**BN (wurtzite): density as controlled by strain along [0001] under uniaxial stress**

Using PBEsol+D3(BJ) in VASP, the strain along [0001] under uniaxial stress was adjusted from run to run to bring the density of BN (wurtzite) to 3.541 g/cm³, within 0.006 g/cm³. The available settings are limited to 0, +1.2, +2.4 and +3.6 %.

Starting at +3.6 %, the value obtained is 3.429 g/cm³. The current value is too low, and stretching a crystal usually lowers its density. The search therefore continued with +1.2 %, which produced 3.503 g/cm³.

Drawing a straight line through the last two results puts the target near 0.0 %. At 0 %, the nearest setting available, the value is 3.540 g/cm³. This meets the target within the tolerance, and the search finished after three runs.